Films that contain titanium screened for a target surface energy

Task: among 12 films that contain titanium, find one with a surface energy of 0.81 J/m² ± 0.04 J/m². Candidates are calculated one by one with CHGNet 0.3.0 in the chgnet package. The table below lists the mean nearest-neighbour distance for each candidate, as obtained in earlier calculations.

<table>
<tr><th>candidate</th><th>crystal structure</th><th>film</th><th>mean nearest-neighbour distance (Å)</th></tr>
<tr><td>TiSi2(100)</td><td>Fddd</td><td>9.5 Å</td><td>2.4997</td></tr>
<tr><td>SrTiO3(100)</td><td>I4/mcm</td><td>11.1 Å</td><td>2.0065</td></tr>
<tr><td>Hf2TiN3(001)</td><td>Immm</td><td>9.4 Å</td><td>2.1390</td></tr>
<tr><td>TiTaAl8(110)</td><td>P2/m</td><td>7.6 Å</td><td>2.6966</td></tr>
<tr><td>HfTiO4(010)</td><td>Pc</td><td>5.0 Å</td><td>1.9159</td></tr>
<tr><td>TiRuO4(100)</td><td>Cmmm</td><td>9.7 Å</td><td>1.9396</td></tr>
<tr><td>TiPdGe(10-10)</td><td>P-62m</td><td>7.6 Å</td><td>2.5604</td></tr>
<tr><td>TiSi(001)</td><td>Pnma</td><td>7.5 Å</td><td>2.4539</td></tr>
<tr><td>TiIrO4(100)</td><td>Cmmm</td><td>6.4 Å</td><td>1.9226</td></tr>
<tr><td>Ti2BC(100)</td><td>P2_1/m</td><td>4.4 Å</td><td>2.0349</td></tr>
<tr><td>TiCo2Sn(110)</td><td>Heusler</td><td>6.4 Å</td><td>2.5586</td></tr>
<tr><td>Ti4O5(100)</td><td>I4/m</td><td>6.6 Å</td><td>1.9718</td></tr>
</table>

The selection was guided by earlier results for films that contain titanium, according to which those with a larger mean nearest-neighbour distance mostly have a higher surface energy.

For TiRuO4(100), taken first, the surface energy is found to be 0.63 J/m². Below target, hence a candidate with a larger mean nearest-neighbour distance: Hf2TiN3(001) (mean nearest-neighbour distance 2.1390 Å) gives 1.24 J/m². A straight line through the last two results puts the target at a mean nearest-neighbour distance of about 1.9984 Å. Of those left, SrTiO3(100) comes nearest (2.0065 Å) and gives 0.78 J/m². This crystal is the one sought, and the search ends here.